### Selecting by band gap on the k-point mesh among crystals of space group Fdd2 that contain oxygen

In this section I look among 9 crystals of space group Fdd2 that contain oxygen for one whose band gap on the k-point mesh is 0.4 eV, to within 0.1 eV. Each candidate was calculated in turn with PBE+U, using VASP. Zero stands for any gap under 0.1 eV. The table below gives the mean atomic mass of every candidate, which was known before the search began.

\begin{tabular}{lr}
\hline
candidate & mean atomic mass (u) \\
\hline
SrV2P2O10 & 27 \\
Ni3PbTeO8 & 49 \\
Na2CoSi2O6 & 23 \\
Na2CoSn2O6 & 40 \\
Na2CoGe2O6 & 31 \\
Fe2Mo2O7 & 38 \\
Mn3CdTeO8 & 41 \\
V2Fe2O7 & 30 \\
Ni2Te2O9 & 40 \\
\hline
\end{tabular}

My choice is guided by earlier results for crystals of space group Fdd2 that contain oxygen, in which those with a higher mean atomic mass mostly show a smaller band gap on the k-point mesh.

The search starts with Na2CoSi2O6. Its band gap on the k-point mesh is 3.1 eV.

This is too high, so I turned to a crystal with a higher mean atomic mass: Mn3CdTeO8, whose mean atomic mass is 41 u. It gives 0.4 eV.

That matches the target of 0.4 eV, and the search among the crystals is complete.